### Tuning the band gap of Zr4HfO10 (I4/mmm) by biaxial strain in the (001) plane

Calculations with PBEsol in Quantum ESPRESSO were used to determine the biaxial strain in the (001) plane for which Zr4HfO10 (I4/mmm) reaches a band gap of 3.32 eV, within 0.01 eV. Calculations are available only at -2.25, -1.5, -0.75 and 0 %, so the answer is limited to these settings.

At 0 %, the starting point, the result is 3.37 eV. With the first run at an extreme setting giving too high a value, there was only one way to go, and −0.75 % was run next, giving 3.30 eV. The search ends without a match. The settings −0.75 % and 0 % are neighbours, and the target of 3.32 eV falls between their results, yet both miss the tolerance. The closest result, 3.30 eV, comes from −0.75 %. Interpolating linearly between the two suggests about −0.54 %.